The task is to find the pressure at which NdFeO3 (cubic perovskite) has a maximum atomic spin moment of 3.335 μB, within 0.030 μB. Each trial is an LAK calculation in VASP 6.6.1. It should be borne in mind that the atomic positions and cell shapes come from a prior relaxation with PBEsol. We are restricted to the settings 0, 5, 10, 15 and 20 GPa, since runs are possible at these and at no others.

We begin at 0 GPa and obtain 3.672 μB. The opening run, at an extreme setting, gave too high a value. That leaves settings on a single side. Next is 5 GPa, with a result of 3.524 μB. A linear estimate from the last two runs puts the target at roughly 11.4 GPa. The nearest setting we can use is 10 GPa, and there the result is 3.340 μB. This meets the target of 3.335 μB within the tolerance, and the search ends after three runs.

The table that follows lists each run in turn, in the order in which it was made.

```
pressure (GPa)  max. spin moment of an atom (μB)
0                                          3.672
5                                          3.524
10                                         3.340
```